# Searching among crystals of space group P2 for a given minimum direct gap

Among 8 crystals of space group P2, one is sought whose minimum direct gap equals 3.47 eV to within 0.07 eV. Candidates are calculated one by one with r2SCAN in the unnamed plane-wave code. Relaxation of the structures was done separately, with PBEsol, before the present calculations.

For all candidates, the mean atomic mass is known in advance. The values are as follows.

```
candidate,mean atomic mass (u)
TiSi3Sn2O12,31.2
HfSiSnO6,46.8
Na6WPbO8,41.1
Na6WGeO8,32.7
SnSiO4,35.1
Na6WSnO8,35.5
Zn2TeSe,84.3
Na6WSiO8,29.9
```

Previous results for crystals of space group P2 relate the two properties. Those with a higher mean atomic mass mostly have a smaller minimum direct gap, and this directs the choice. The search starts with Na6WSnO8, which gives 3.07 eV. This is too low, so a crystal with a lower mean atomic mass is next: Na6WSiO8, with 29.9 u. It gives 3.43 eV. Na6WSiO8 gives 3.43 eV and satisfies the requirement. In total, two runs were made.